One at a time, 10 films that contain nitrogen are examined with r2SCAN in VASP to find a crystal whose minimum direct gap comes to 2.363 eV, within 0.070 eV.

Each candidate's mean nearest-neighbour distance is known from earlier work of this kind and is shown in the following table.

```json
[
  {"candidate": "Si3N4(0001)", "crystal structure": "P6_3/m", "film": "7.3 Å", "mean nearest-neighbour distance (Å)": 1.6727},
  {"candidate": "Sr4CoCuN4(100)", "crystal structure": "C2/m", "film": "6.2 Å", "mean nearest-neighbour distance (Å)": 2.1062},
  {"candidate": "ScAl2InN4(11-20)", "crystal structure": "P3m1", "film": "8.3 Å", "mean nearest-neighbour distance (Å)": 1.9066},
  {"candidate": "YScN2(100)", "crystal structure": "P4/nmm", "film": "8.4 Å", "mean nearest-neighbour distance (Å)": 2.1955},
  {"candidate": "GaAlN2(11-20)", "crystal structure": "P3m1", "film": "4.7 Å", "mean nearest-neighbour distance (Å)": 1.8421},
  {"candidate": "MgSiN2(11-20)", "crystal structure": "R-3m", "film": "7.1 Å", "mean nearest-neighbour distance (Å)": 1.8882},
  {"candidate": "AlN(110)", "crystal structure": "rock salt", "film": "21.5 Å", "mean nearest-neighbour distance (Å)": 1.9835},
  {"candidate": "Al3As2N(110)", "crystal structure": "–", "film": "12 Å, N at the surface", "mean nearest-neighbour distance (Å)": 2.1917},
  {"candidate": "InAlN2(11-20)", "crystal structure": "P3m1", "film": "8.3 Å", "mean nearest-neighbour distance (Å)": 1.9427},
  {"candidate": "Sc3AlInN5(010)", "crystal structure": "Imm2", "film": "6.7 Å", "mean nearest-neighbour distance (Å)": 2.1681}
]
```

Previous results for films that contain nitrogen reveal that the mean nearest-neighbour distance and the minimum direct gap tend to move in opposite directions, those with a larger mean nearest-neighbour distance mostly having a smaller minimum direct gap. This helps to narrow the search.

Beginning with GaAlN2(11-20), the minimum direct gap is found to be 1.969 eV. The result falls short of the target, and the search turns to a smaller mean nearest-neighbour distance. The choice is Si3N4(0001), at 1.6727 Å, which yields 2.373 eV. That matches the target of 2.363 eV, so this crystal is the one being looked for.